Using VASP at the r2SCAN level, we search for the biaxial strain in the (001) plane at which the density of states near the Fermi level of Zr2Al (I4/mcm) equals 1.034 states/eV per atom within 0.004 states/eV per atom. The set of settings at which runs were possible comprises -1, -0.5, 0, +0.5 and +1 % and no others.

We begin at 0 %, which gives 0.997 states/eV per atom. The value lies below the target. To establish the direction of change, a second run at -0.5 % is made, giving 0.973 states/eV per atom.

A straight line through the last two runs reaches the target at approximately +0.77 %. The nearest available setting, +1 %, gives 1.042 states/eV per atom. The target lies between the results at 0 % and +1 %, so the next run is made at +0.5 %, between them. It gives 1.021 states/eV per atom. With the target of 1.034 states/eV per atom falling between the results for +0.5 % and +1 %, and no further setting available between them, the search ends without a result inside the tolerance. The nearest value, 1.042 states/eV per atom, is obtained for +1 %. By linear interpolation, the target would correspond to approximately +0.81 %.